# Screening gold-doped crystals for a chosen substitution energy

The aim is to find, among 14 gold-doped crystals, a crystal whose substitution energy is 2.72 eV to within 0.20 eV. Each candidate is calculated in turn with PBE using the unnamed plane-wave code. The table below lists the distance to the site's neighbours for each candidate, taken from earlier calculations.

| candidate | crystal structure | defect | mean distance to neighbours (Å) |
|---|---|---|---|
| Zn2Al3InO8 | Cm | Au-doped, cell of 28 atoms | 2.22 |
| CdBr2 | – | Au-doped, sheet, cell of 36 atoms | 2.84 |
| MgZn2O3 | P3m1 | Au-doped, cell of 36 atoms | 2.26 |
| TaCo2Ir | P4/mmm | Au-doped, cell of 32 atoms | 2.69 |
| Pd3Ru3Re2 | C2/m | Au-doped, cell of 32 atoms | 2.80 |
| Mg6InAg | P4/mmm | Au-doped, cell of 32 atoms | 3.10 |
| Co4NiSi10 | C2/m | Au-doped, cell of 30 atoms | 2.53 |
| PdPt5Si3 | C2 | Au-doped, cell of 36 atoms | 2.76 |
| MgBe8CdCu2 | P-4m2 | Au-doped, cell of 48 atoms | 2.68 |
| Zn2NiPd | Pmmm | Au-doped, cell of 32 atoms | 2.74 |
| Ti2MnNiO6 | R3 | Au-doped, cell of 40 atoms | 2.52 |
| Zr5CuPb3 | P6_3/mcm | Au-doped, cell of 36 atoms | 2.85 |
| AlNi | R-3m | Au-doped, +1.6% biaxial strain in the (0001) plane, cell of 32 atoms | 2.72 |
| LaCu2Ge2 | I4/mmm | Au-doped, cell of 25 atoms | 2.59 |

Since earlier results for gold-doped crystals show that a larger distance to the site's neighbours mostly comes with a lower substitution energy, that relation is used to decide which candidate to try.

First up is Au-doped MgZn2O3, with a result of 7.20 eV. As the result lies above the target, the search continues with Au-doped AlNi, where the distance to the site's neighbours is larger at 2.72 Å, and obtains 0.34 eV. The last two results, joined by a straight line, suggest a distance to the site's neighbours of about 2.56 Å. That makes Au-doped LaCu2Ge2 the next choice, with 2.59 Å, and it returns −0.09 eV. This is a step away from the target for Au-doped LaCu2Ge2, which the rule of thumb did not predict, so the distance to the site's neighbours is not the whole story. The search continues with the remaining candidates. As the result lies below the target, the search continues with Au-doped Ti2MnNiO6, where the distance to the site's neighbours is smaller at 2.52 Å, and obtains 2.60 eV. This is the one we were after, which ends the search after four runs.